Search over share of Zn replaced by Mg for a chosen formation energy of Zn4SeS3 (Amm2)

Question: at which share of Zn replaced by Mg does the formation energy of Zn4SeS3 (Amm2) reach -0.76 eV/atom, within 0.02 eV/atom? I answer it with PBE calculations in VASP. My calculations are restricted to 0, 25, 50 and 75 %, so the answer has to come from those runs.

First run at 25 %: -0.93 eV/atom.

That is too low, and one run does not tell me which way to move, so I try 0 % next. It gives -0.77 eV/atom.

The result matches the target of -0.76 eV/atom closely enough, so I end the search.